MgZn5O6 (P3m1): setting the mean nearest-neighbour distance by varying the biaxial strain in the (0001) plane

A mean nearest-neighbour distance of 1.9888 Å, within 0.0010 Å, is targeted for MgZn5O6 (P3m1) by varying the biaxial strain in the (0001) plane. All runs were made in VASP 6.6.1 with PBEsol. Calculations can be carried out at -1, 0, +1 and +2 % only.

The initial run was done at 0 % and yields 1.9731 Å.

The value so far is too low. Since stretching a crystal usually moves its atoms apart, the next run uses +2 %, which gives 1.9883 Å. That lies within the tolerance, and no further runs were needed.